## The strain along [001] under uniaxial stress required for a chosen volume per atom in Sn (I4_1/amd)

Our task is to locate the strain along [001] under uniaxial stress that brings the volume per atom of Sn (I4_1/amd) to 26.083 Å³, within 0.010 Å³, by means of LDA+SOC calculations in the unnamed plane-wave code. The search is restricted to the settings at which runs can be performed, namely -1, -0.5, 0, +0.5 and +1 %.

At +1 %, the initial run gives 26.284 Å³.

As the value found so far is too high and stretching a crystal usually gives it more volume, the search continues with +0.5 %. The result at this setting is 26.210 Å³.

Drawing a straight line through the two most recent points, we expect the target at roughly -0.36 %. The closest setting we can use is -0.5 %. It gives 26.085 Å³.

This value is close enough to 26.083 Å³, and the search is complete after three runs.

The runs described above are collected in the following table, in the order in which they were carried out.

| strain (%) | volume per atom (Å³) |
|---|---|
| 1 | 26.284 |
| 0.5 | 26.210 |
| -0.5 | 26.085 |